Search for the share of S replaced by As at which Sn2SeS3 (Cm) reaches a set lattice parameter a

Aim: the share of S replaced by As that brings the lattice parameter a of Sn2SeS3 (Cm) to 13.46 Å, within 0.04 Å. Method: PET-OMat-S+D3(BJ) in UPET 0.3.1. The protocol allows runs at 0, 5.56, 8.33 and 16.67 % and at no other settings.

I begin with a run at 16.67 % and obtain 12.67 Å. I began at the extreme setting of the range. That result fell short of the target, which leaves only the settings on one side. With 5.56 % I get 13.28 Å.

The linear estimate from the last two runs is about 2.3 %. The closest setting is 0 %. It gives 13.48 Å. This is close enough to 13.46 Å, so no further run is needed.